Goal: find the biaxial strain in the (10-10) plane at which the effective electron mass of LaCuO2 (R-3m) reaches 0.686 mₑ, within 0.004 mₑ. Calculations with r2SCAN+D4 in the unnamed plane-wave code are used to answer this. Runs can be done at -1.6, -0.8, 0, +0.8 and +1.6 % only.

At +0.8 %, the first calculation returns 0.757 mₑ. That is too high, and one run does not show which way to move, so a second run goes at 0 %. It gives 0.736 mₑ.

Drawing a straight line through the two latest results puts the target at about −1.90 %, so −1.6 % is used as the nearest available setting. Result: 0.688 mₑ. This meets the tolerance. Search finished.